For ZnO (wurtzite), I searched for the biaxial strain in the (0001) plane that brings the bulk modulus to 122.88 GPa ± 1.00 GPa. All runs used PBEsol in Quantum ESPRESSO. My runs are restricted to a fixed set of settings, namely 0, +1.2, +2.4 and +3.6 %.

Starting point: +2.4 %, result 131.23 GPa. With the value too high and only one run done, I chose +1.2 % as a probe. It gave 139.31 GPa. A straight line through the last two runs reaches the target at about +3.6 %. The nearest available setting is +3.6 %, which gave 122.76 GPa. The result lies within the tolerance of the target, so no further runs are needed.